The aim is to find the shear strain between [110] and [001] at which the mean nearest-neighbour distance of AlAs (zinc blende) reaches 2.4500 Å, within 0.0020 Å. This is determined by calculations with PET-OMat-S in UPET. Runs are restricted to the settings 0, +2.25, +4.5 and +6.75 %.

The search begins at 0 %, where the result is 2.4825 Å. At the limit of the range the value obtained was higher than required. The search therefore moves inward to +2.25 %, for which the calculation gives 2.4710 Å.

A straight line through the last two runs reaches the target at about +6.4 %. The nearest available setting, +6.75 %, gives 2.4493 Å. This meets the target: at +6.75 % the value is 2.4493 Å, after three runs.